At which biaxial strain in the (001) plane does the minimum direct gap of GaB2PN2 (I-4m2) come to 0.908 eV, within 0.005 eV? Calculations with PBEsol in VASP 6.6.1 are used to answer this. The available settings are limited to 0, +1.2, +2.4 and +3.6 %.

At 0 %, the first calculation gives 0.801 eV.

Starting from an extreme setting gave a value that is too low. That leaves settings on one side only, and the next run, with +2.4 %, gives 0.875 eV.

The linear estimate from the last two runs is about +3.5 %. The closest setting that can be run is +3.6 %, and it gives 0.911 eV.

The value falls inside the tolerance, which ends the search.